Among crystals of the CsCl type that contain tungsten, one crystal with the wanted density

This search covers 10 crystals of the CsCl type that contain tungsten. The target is a density of 17.03 g/cm³, within 0.20 g/cm³, calculated with PBE in VASP for one candidate at a time. Known values of the mean atomic mass for the candidates are as follows.

```
candidate  mean atomic mass (u)
WP                        107.4
WSi                       106.0
WI                        155.4
WSb                       152.8
CuW                       123.7
TlW                       194.1
WTe                       155.7
WSn                       151.3
LiW                        95.4
ReW                       185.0
```

Among crystals of the CsCl type that contain tungsten, a higher mean atomic mass has in earlier results mostly gone with a higher density. The search makes use of this.

The calculation for WTe, the first candidate, gives a density of 13.91 g/cm³. The result falls short of the target, so the search turns to a higher mean atomic mass. With TlW, whose mean atomic mass is 194.1 u, the value is 16.91 g/cm³. This matches the target of 17.03 g/cm³ within the tolerance, so the search is complete.